**Which of the crystals of three elements has the volume per atom I was after**

I searched 14 crystals of three elements for a volume per atom of 19.33 Å³, with a tolerance of 0.80 Å³, calculating one candidate at a time with TPSS in VASP.

For each candidate I already had the mean atomic mass, shown in this table.

| candidate | mean atomic mass (u) |
|---|---|
| AlBN2 (R3m) | 16 |
| SrCaO2 (P4/mmm) | 40 |
| CdPbTe2 (R-3m) | 144 |
| Al2InSb3 (I-4m2) | 89 |
| Al4Pt3Rh (R3) | 100 |
| TiMoSi (P3m1) | 57 |
| Sc5GaN6 (P4/mmm) | 32 |
| Cu5AuSn6 (C2/m) | 102 |
| Ru3MoSi2 (P4/mmm) | 76 |
| CuSbF4 (R-3m) | 44 |
| AlB3As4 (P-43m) | 45 |
| MgCuSn (half-Heusler) | 69 |
| Ge3SeS2 (I4/mmm) | 60 |
| In2AsN (P-4m2) | 80 |

For crystals of three elements, earlier results show that those with a higher mean atomic mass mostly have a larger volume per atom, so I used that to guide the choice.

First I calculated Ru3MoSi2 and got 13.14 Å³.

The value is too low, so Cu5AuSn6 is tried next for its higher mean atomic mass of 102 u. It gives 19.44 Å³.

This is the one, and the search ends here.